Sought: the biaxial strain in its plane that gives ZrHfSe2S2 (single layer) an electron affinity of 5.146 eV ± 0.005 eV. Method: PBE. Program: Quantum ESPRESSO 7.5. Calculations are available only at -1.5, -0.75, 0, +0.75 and +1.5 %.

At 0 %, the calculation yields 5.175 eV. Too high, and with a single point the direction is undetermined. A second run at +1.5 % yields 5.122 eV. A straight line through the last two results puts the target near +0.82 %. At +0.75 %, the nearest setting available, the value is 5.148 eV. The deviation from the target 5.146 eV is within the tolerance, so the search stops here.